### Which pressure gives AlGa3As2N2 (P3m1) the desired volume per atom

Target: a volume per atom of 16.24 Å³ for AlGa3As2N2 (P3m1), within 0.07 Å³. Setting: pressure. Method: PBE in VASP. Calculations are available only at 0, 2.5, 5, 7.5 and 10 GPa.

A first run at 10 GPa yields 15.69 Å³. Because pressure lowers the volume per atom, a result that is too low points to 5 GPa. That setting gives 16.37 Å³.

The results at 5 GPa and 10 GPa lie on either side of the target. A run at 7.5 GPa gives 16.01 Å³. Results for 5 GPa and 7.5 GPa enclose the target of 16.24 Å³. These settings are neighbours, and both miss the tolerance. The best result is 16.37 Å³, for 5 GPa. Interpolating linearly gives an estimate of about 5.9 GPa.